Finding the biaxial strain in the (001) plane that gives CdF2 (fluorite) the wanted minimum direct gap

To find the biaxial strain in the (001) plane that brings the minimum direct gap of CdF2 (fluorite) to 3.373 eV, within a tolerance of 0.006 eV, a sequence of PBEsol calculations was run with GPAW 26.7.0. It should be kept in mind that the available settings are limited to 0, +0.8, +1.6 and +2.4 %.

The search begins at +2.4 %, where the result is 3.261 eV.

A value that is too low at the very end of the range leaves only the settings on one side to be tried, and the search accordingly moved to +1.6 %, where the result was 3.302 eV.

Drawing a straight line through the last two points suggests roughly +0.21 %, so the run is made at the nearest setting, 0 %, which yields 3.375 eV.

This lies within the tolerance, and the search ended there.